Which of the 9 crystals that contain cadmium has a formation energy of -0.6153 eV/atom? A result within 0.0700 eV/atom is accepted, and the formation energy is obtained for each candidate separately from r2SCAN+D3(BJ) calculations in the unnamed plane-wave code. Below, each candidate is listed together with its known mean atomic mass.

```
candidate,structure,mean atomic mass (u)
Mg2ZnCdSe4,Pm,68
ZnCd3Se4,P-43m,90
CdF2,fluorite,50
Cd6Se5S,R3,92
ZnAl3GaCdO8,R3m,33
Cd2SiSnO6,R3,47
CdSnO2,P4mm,66
ZnCd3Te2Se2,Cmm2,102
Sc3ZnGaCdO8,R3m,36
```

Earlier results for crystals that contain cadmium show a tendency for a higher mean atomic mass to go with a higher formation energy, and this tendency guides the search.

Sc3ZnGaCdO8 is calculated first. The result is -2.8516 eV/atom.

The value lies below the target. A candidate with a higher mean atomic mass is therefore needed, and ZnCd3Te2Se2, with 102 u, is calculated, giving -0.6179 eV/atom.

The crystal sought has thus been found, after two runs.